Target: an effective hole mass of 0.733 mₑ, within 0.030 mₑ. The candidates are 15 crystals that contain selenium. Their effective hole mass is calculated one by one with TPSS in VASP 6.6.1. Relaxation of the structures was done first, with PBEsol. The band gap of every candidate is known from earlier calculations. It is listed below.

```
candidate   structure  band gap (eV)
BePbSeS          P3m1            0.5
VTl3Se3S          R3m            1.5
Cd10Te8SeS         Pm            0.6
Mg4Te3Se          R3m            2.2
CdPbSe2          R-3m            0.5
La2SeO2         P-3m1            2.6
HgPbSeS          P3m1            0.5
ZnCdSe2          P3m1            1.0
LiSbSe2          P3m1            0.5
Y3BiSeSO4        Amm2            2.1
Cd4Te3Se          R3m            0.6
VTl3SeS3          R3m            1.6
Mg3Hg2SeS4        R3m            0.4
GeSeS              Pc            1.9
Y3BiSe2O4        Amm2            1.9
```

Earlier results cover crystals that contain selenium. In them, a larger effective hole mass usually accompanies a larger band gap. That trend guides which candidate comes next. The opening candidate is Mg3Hg2SeS4, with a result of 0.254 mₑ. Too low. The next pick is VTl3Se3S, whose band gap is larger, at 1.5 eV. The result is 0.730 mₑ. It matches the target of 0.733 mₑ. The search stops after two runs.